Which of these 12 films with (11-20) faces that contain selenium has an ionisation energy of 4.5 eV, within 0.1 eV? We calculate the ionisation energy one candidate at a time with PBEsol in VASP.

From previous calculations we know the band gap for every candidate. Here they are:

| candidate | crystal structure | film | band gap (eV) |
|---|---|---|---|
| Mg2Zn2SeS3(11-20) | P3m1 | 3.9 Å | 2.9 |
| Zn2SeS(11-20) | P3m1 | 7.8 Å | 2.4 |
| HgCdSe2(11-20) | P3m1 | 4.3 Å | 1.7 |
| TlBiTeSe(11-20) | R3m | 6.5 Å | 0.2 |
| HgSe(11-20) | wurtzite | 6.5 Å | 1.0 |
| MgCdSe2(11-20) | P3m1 | 10.7 Å | 1.9 |
| Be3CdSeS3(11-20) | R3m | 5.4 Å | 1.7 |
| Zn4CdSe5(11-20) | R3m | 4.0 Å | 2.3 |
| Mg5Zn5Se6O4(11-20) | – | 10 Å, O at the surface | 1.7 |
| MgCd4Te2Se3(11-20) | R3m | 8.8 Å | 1.5 |
| ZnCd3Se2S2(11-20) | R3m | 6.2 Å | 1.7 |
| NaBiSe2(11-20) | R3m | 9.8 Å | 1.3 |

We lean on earlier results for films with (11-20) faces that contain selenium, in which a larger band gap mostly goes together with a higher ionisation energy.

Our first calculation, for Zn2SeS(11-20), gives 6.0 eV. That is too high, so we moved to a crystal with a smaller band gap: TlBiTeSe(11-20), at 0.2 eV. It gives 4.4 eV. This crystal meets the target of 4.5 eV, which completes the search.